## Searching among crystals that contain silicon for a crystal with a chosen minimum direct gap

Among 12 crystals that contain silicon, one with a minimum direct gap of 5.83 eV within 0.30 eV is sought. The calculations use G0W0@PBEsol in VASP, one candidate at a time. The crystal structures used here had been relaxed beforehand with r2SCAN.

Below, each candidate is listed with its known mean atomic mass.

```
candidate     structure  mean atomic mass (u)
SiO2             C222_1                 20.03
TiSiO4             Cmmm                 23.32
ZrSiC2           P6_3mc                 35.83
SiGeO4             Cmmm                 27.45
MgSiO3              R-3                 20.08
TiSi2O6              C2                 22.23
TaIrSi     half-Heusler                133.75
HfSi2O6              C2                 36.74
SiGe3             P-6m2                 61.49
AgSiBO4             I-4                 30.11
SiGe               C2/c                 50.36
Cs2SiF6           Fm-3m                 45.32
```

For crystals that contain silicon, earlier results indicate that minimum direct gap mostly falls where mean atomic mass is higher. The search uses this to pick candidates.

The search begins with TiSi2O6, which gives 7.37 eV.

Too high. Next is ZrSiC2, whose mean atomic mass of 35.83 u is higher, with a result of 1.18 eV.

From the last two results, a straight line points to a mean atomic mass of about 25.61 u. Closest to that is SiGeO4, with 27.45 u, which gives 5.73 eV.

That matches 5.83 eV closely enough, so the search stops after three runs.